### Share of I replaced by Br needed for a given formation energy in BiI (C2/m)

At what share of I replaced by Br does the formation energy of BiI (C2/m) come to -0.5394 eV/atom, within a tolerance of 0.0070 eV/atom? Calculations with r2SCAN+D3(BJ) in GPAW are used to find out. Calculations for this entry are available only at 0, 25, 50, 75 and 100 %.

The first run, at 0 %, gives -0.5207 eV/atom.

Too high at the extreme setting, so the next run moves inward. At 25 % the result is -0.5543 eV/atom. Although 0 % and 25 % are adjacent settings whose results enclose the target of -0.5394 eV/atom, neither falls within the tolerance, so the search finds no match. Of the two, 25 % comes closest at -0.5543 eV/atom. A linear interpolation between them suggests the target would be reached near 14 %.